# Finding the pressure that gives Ni6Si2Ge (P-6) a chosen volume per atom

The question is which pressure brings the volume per atom of Ni6Si2Ge (P-6) to 10.57 Å³, within 0.04 Å³. Calculations with PBE in VASP answer it. The set of possible settings is limited to 0, 5, 10, 15 and 20 GPa.

The search starts at 10 GPa. The result is 10.92 Å³. The value so far is too high. It is known that pressure lowers the volume per atom. This points to 15 GPa. The run there gave 10.67 Å³. The direction was right, the step too short. So the search continues to 20 GPa. The result is 10.45 Å³. Settings 15 GPa and 20 GPa are neighbours. Their results enclose 10.57 Å³. Neither is within the tolerance. The nearest result belongs to 15 GPa: 10.67 Å³. A linear estimate gives about 17.3 GPa.